For CaF2 (fluorite), I'm looking for the pressure that gives a Young's modulus of 128.7 GPa ± 2.0 GPa, using PBEsol in Quantum ESPRESSO. Calculations were possible at 0, 4, 8 and 16 GPa, and at no other settings.

Starting point 0 GPa, result 109.0 GPa.

The value from the first run is too low, and that run used the end setting of the range. So the only settings worth trying are on the opposite side. With 4 GPa the result is 120.4 GPa.

Drawing a straight line through the last two results puts the target near 6.9 GPa. I ran the nearest setting, 8 GPa, and got 129.6 GPa.

That meets the target of 128.7 GPa within the tolerance. The search is finished.